Finding the biaxial strain in the (001) plane that gives In7As3P3N (Imm2) a target volume per atom

At what biaxial strain in the (001) plane does the volume per atom of In7As3P3N (Imm2) reach 25.476 Å³, within 0.030 Å³? We answer this with GFN1-xTB calculations in tblite 0.8.0. Only -0.75, 0, +0.75 and +1.5 % can be used as settings for the runs.

At 0 % the result is 25.423 Å³. Because stretching a crystal usually gives it more volume, a result that is too low calls for a move towards +1.5 %. That run gives 25.671 Å³. Between 0 % and +1.5 % the target must be crossed, so +0.75 % comes next. It gives 25.553 Å³. No setting meets the tolerance. The target of 25.476 Å³ lies between the results for the neighbouring settings 0 % and +0.75 %, but neither is close enough. The closer is 0 %, at 25.423 Å³. A straight line between the two results reaches the target at about +0.31 %.